We seek the pressure at which the lattice parameter c of PdS (P4_2/m) reaches 6.58 Å within 0.01 Å, using calculations with PBE in VASP 6.6.1. The accessible settings are limited to 0, 3, 6 and 12 GPa.

Starting at 0 GPa, the result is 6.67 Å.

The current value is too high, and pressure usually shortens the lattice parameters. Accordingly, 3 GPa is tried next and yields 6.62 Å.

A straight line through the last two runs reaches the target at about 5.4 GPa. The nearest available setting, 6 GPa, gives 6.58 Å.

This lies within tolerance, so the search stops after three runs.

The table below gives every run in chronological order.

| pressure (GPa) | c (Å) |
|---|---|
| 0 | 6.67 |
| 3 | 6.62 |
| 6 | 6.58 |